Density of InSb (P4/mmm) as a function of pressure

The aim is to establish the pressure for which the density of InSb (P4/mmm) lies within 0.010 g/cm³ of 7.187 g/cm³. To this end, runs at several settings were made with PBEsol in VASP 6.6.1. The available settings are restricted to 0, 0.5, 1 and 1.5 GPa, and no intermediate values can be computed.

Starting at 0 GPa, one obtains 6.997 g/cm³. At this stage the result is too low. It is known that pressure raises the density, and the search therefore moves to 0.5 GPa, where the value is 7.065 g/cm³. Drawing a straight line through the two most recent results, one expects the target at roughly 1.40 GPa. At 1.5 GPa, the nearest setting to this, the value is 7.194 g/cm³. The deviation from the target is within the tolerance, and the search ends here.